**Which of the crystals of space group I-4 has the desired minimum direct gap?**

The task is to find, among 8 crystals of space group I-4, one whose minimum direct gap equals 0.5 eV to within 0.1 eV. Candidates are calculated one after another with r2SCAN, using VASP.

The table below gives the known mean atomic mass of every candidate.

```
candidate    mean atomic mass (u)
MgHg4S5                      98.7
MgCu2SnS4                    49.8
Zn4SiSnO8                    38.3
ZrHfTiSiSe8                  81.5
MgZn4S5                      44.6
MgCd4S5                      63.4
In2CdS4                      67.2
AlPS4                        31.0
```

In crystals of space group I-4, as earlier calculations show, a higher mean atomic mass mostly coincides with a smaller minimum direct gap. The search takes this tendency as its guide. For MgCd4S5, the first crystal examined, the result is 2.0 eV. With the value above the target, ZrHfTiSiSe8 is chosen for its higher mean atomic mass of 81.5 u. Its result is 0.5 eV. With this value close to 0.5 eV, the search has found its crystal after two runs.